### Which of the crystals that contain niobium reaches the wanted mean nearest-neighbour distance

Which of 15 crystals that contain niobium has a mean nearest-neighbour distance of 2.110 Å, within 0.030 Å? The candidates were calculated one at a time with LDA in Quantum ESPRESSO to answer this. The mean atomic mass, already known for each candidate, is listed in the following table.

\begin{tabular}{lr}
\hline
candidate & mean atomic mass (u) \\
\hline
NbRuSb (half-Heusler) & 105.2 \\
Ta2NbN3 (Ima2) & 82.8 \\
NbO (Pm-3m) & 54.5 \\
NbO2 (rutile) & 41.6 \\
NaNbO3 (R3c) & 32.8 \\
NbV (CsCl type) & 71.9 \\
Ta2NbCN2 (Amm2) & 82.5 \\
TaNbWMo3 (Cmm2) & 124.3 \\
KNbO3 (cubic perovskite) & 36.0 \\
Zr2HfNbN4 (P-6m2) & 63.7 \\
NbRuSi (half-Heusler) & 74.0 \\
Nb3Al (Fm-3m) & 76.4 \\
ZrNb3C4 (R-3m) & 52.2 \\
Ti3Nb2N5 (R-3m) & 39.9 \\
KLi4NbO5 (P-1) & 21.8 \\
\hline
\end{tabular}

For crystals that contain niobium, previous results indicate that the mean nearest-neighbour distance is mostly larger when the mean atomic mass is higher, and the search made use of this. The search begins with ZrNb3C4, which gives a mean nearest-neighbour distance of 2.229 Å. Being too high, the result leads to Ti3Nb2N5, a candidate with a lower mean atomic mass of 39.9 u. Its calculation gives 2.107 Å. The value is close enough to 2.110 Å to identify this crystal as the one sought, after two runs.